# InSiTe3 (single layer): solving for the biaxial strain in its plane at a wanted ionisation energy

The aim is the biaxial strain in its plane at which InSiTe3 (single layer) has an ionisation energy of 4.91 eV (tolerance 0.03 eV). Runs were done with PBEsol in VASP. Only -3, -1.5, 0, +1.5 and +3 % can be run, and nothing in between.

At +1.5 % the result is 5.33 eV.

Above the target, and one run cannot tell which way to move. At +3 %: 5.42 eV.

Reversing direction to 0 % gives 5.23 eV.

The change was in the right direction but too small. A run at −1.5 % gives 5.11 eV.

Fitting a line through the last two results puts the target near −4.0 %. I ran the nearest setting, −3 %: 4.91 eV.

That is close enough to 4.91 eV to be within the tolerance, so no further runs are needed.